Calculations with PBE in Quantum ESPRESSO 7.5 were run on one candidate at a time to find which of 9 crystals that contain tungsten had a density of states near the Fermi level of 0.53 states/eV per atom, within 0.02 states/eV per atom. All structures used here had been relaxed beforehand with PBEsol.

Values of mean atomic mass, available in advance for all candidates, are listed here.

| candidate | mean atomic mass (u) |
|---|---|
| TaIr2W (P4/mmm) | 187.31 |
| Ta2W2MoN5 (C2) | 89.56 |
| W2Mo3 (C2/m) | 131.11 |
| VWCN (P3m1) | 65.20 |
| WMoN2 (P-3m1) | 76.95 |
| TaCo6W (P4/mmm) | 89.80 |
| Hf2W2CN3 (P-6m2) | 97.34 |
| HfNbWC3 (P3m1) | 81.88 |
| Re2W5 (C2/m) | 184.52 |

Among crystals that contain tungsten, a higher mean atomic mass had mostly gone with a higher density of states near the Fermi level in earlier results, and the choice was guided by this.

The first candidate was HfNbWC3, with a density of states near the Fermi level of 0.35 states/eV per atom. Being too low, the value called for a crystal with a higher mean atomic mass. W2Mo3, at 131.11 u, was chosen and gave 0.54 states/eV per atom. Its result lay close enough to the target of 0.53 states/eV per atom, so this was the crystal that was looked for.